This search covers 13 crystals that contain vanadium. The goal is a formation energy of −1.2053 eV/atom within 0.0700 eV/atom, and we calculate candidates one at a time using rSCAN in VASP 6.6.1. From earlier calculations, the volume per atom is already known for every candidate:

| candidate | volume per atom (Å³) |
|---|---|
| TaV (P-3m1) | 16.177 |
| VMo3 (Fm-3m) | 14.982 |
| VN (NiAs type) | 8.595 |
| VCu (CsCl type) | 12.624 |
| VRuSi (half-Heusler) | 15.302 |
| VWSb2 (P-6m2) | 19.385 |
| VN (WC type) | 8.507 |
| VSnO4 (Pnc2) | 10.807 |
| VRu (CsCl type) | 13.325 |
| VN (rock salt) | 8.596 |
| VCoSi (half-Heusler) | 12.953 |
| TaVSiGe (Pmm2) | 15.109 |
| ZrTi2VSi8 (Pmm2) | 14.491 |

For crystals that contain vanadium, earlier calculations suggest that the volume per atom and the formation energy tend to rise together: a larger volume per atom mostly means a higher formation energy. That guides which candidate to try. The first candidate is VN (WC type), and its formation energy comes out as −1.3897 eV/atom. Too low a value calls for a larger volume per atom. The candidate VN (rock salt), with 8.596 Å³, is calculated next and gives −1.1851 eV/atom. The calculation for VN (rock salt) gives −1.1851 eV/atom and meets the target. The search took two runs.